The task is to pick out, from 11 crystals of space group R3m, one that has a minimum direct gap of 2.20 eV within 0.07 eV. We calculate the minimum direct gap for a single candidate at a time with r2SCAN+D3(BJ), run in GPAW 26.7.0. The geometry of each crystal was taken from a previous relaxation, which used PBEsol as its method. The table below gives the mean atomic mass of each candidate, a value we already know before the search begins.

| candidate | mean atomic mass (u) |
|---|---|
| GeSiC2 | 31.18 |
| MgZnO2 | 30.42 |
| Al2SbP | 51.67 |
| MgZnS2 | 38.45 |
| CdPbSeS | 107.66 |
| MgCdSeS | 61.94 |
| AlInP2 | 50.94 |
| NaAgCl2 | 50.44 |
| BeSiP2 | 24.76 |
| MgZnTe2 | 86.22 |
| Mg2AsI | 62.61 |

Earlier work on crystals of space group R3m shows a trend that helps here, since a higher mean atomic mass tends to come with a smaller minimum direct gap. Following this trend, we can pick the next candidate more sensibly.

The first candidate is MgZnTe2, and the calculation gives a minimum direct gap of 1.92 eV.

The result is too low. Following our rule, we turn to Mg2AsI, which has a lower mean atomic mass of 62.61 u, and obtain 1.29 eV.

With Mg2AsI, the value went the wrong way, so the mean atomic mass cannot be the only thing that counts. The search goes on. To bring the value up toward the target, we pick a crystal with a lower mean atomic mass, namely MgZnO2 with 30.42 u. It yields 2.21 eV.

With this result we have found the crystal we were after, and no further calculations are needed. In total, the search for 2.20 eV took three runs.